Here's the question. We have 13 crystals that contain tin. Which one has a minimum direct gap of 0.719 eV, within 0.100 eV? We calculate the minimum direct gap with r2SCAN in VASP 6.6.1, one candidate at a time. Before these runs, the structures had already been relaxed, using PBE. For each candidate we already know the mean atomic mass. Here it is:

```
candidate,mean atomic mass (u)
Si5Ge8Sn3 (Pmm2),67
Ba3ZrSn2O9 (Cmmm),59
Sn2SeS3 (Ima2),69
SrTiSnPbO6 (F-43m),56
SnF2 (P4_12_12),52
Sr3HfSn2O9 (P4/mmm),55
Na4SnS4 (P-42_1c),38
SnSe2 (Fd-3m),92
TiSnO4 (Pmn2_1),38
GeSnO4 (P2/c),43
SnSiO4 (P-42_1m),35
SnSiO4 (Cc),35
K2Si2Sn2O7 (P-3m1),37
```

Here is a useful trend. Among crystals that contain tin, when the mean atomic mass is higher, the minimum direct gap is mostly smaller. Earlier results show this. We follow it.

The first run is Sn2SeS3, and it gives 1.102 eV. Too high. So next we want a higher mean atomic mass. That's SnSe2, at 92 u. It gives 0.753 eV. Good. This is the crystal we wanted.